Question: which of the 8 crystals of space group P-42m that contain antimony reaches an elastic constant C11 of 67.89 GPa, within 1.00 GPa? It is answered by calculating one candidate at a time with PBEsol in VASP 6.6.1.

For each candidate, earlier calculations provide the mean nearest-neighbour distance:

| candidate | mean nearest-neighbour distance (Å) |
|---|---|
| Al4Bi2SbAs | 2.591 |
| Ga4SbAs2P | 2.441 |
| Al4SbAs2P | 2.452 |
| Al4SbAsP2 | 2.438 |
| Ga4SbAsP2 | 2.425 |
| AlGaIn2Sb4 | 2.708 |
| In4SbAs2P | 2.625 |
| In4SbAsP2 | 2.611 |

Among crystals of space group P-42m that contain antimony, a larger mean nearest-neighbour distance has mostly gone with a lower elastic constant C11 in earlier results, so the search uses this as a guide.

For In4SbAs2P, the first candidate, the calculation gives 76.10 GPa. Above the target: a larger mean nearest-neighbour distance is needed, and AlGaIn2Sb4, at 2.708 Å, gives 68.55 GPa. Since this result meets the target within the tolerance, this crystal is the answer.